# GaAs (zinc blende): pressure needed for a chosen elastic constant C11

The question is at which pressure the elastic constant C11 of GaAs (zinc blende) comes to 116 GPa, within 1 GPa. It is settled by PET-OMAD-S calculations run in UPET. We can run at 0, 2, 4 and 6 GPa, nothing in between.

Starting at 0 GPa: 97 GPa.

Result too low at the extreme setting used first. Only one side is left to try, starting with 4 GPa: 116 GPa. This is within the tolerance, so the search ends.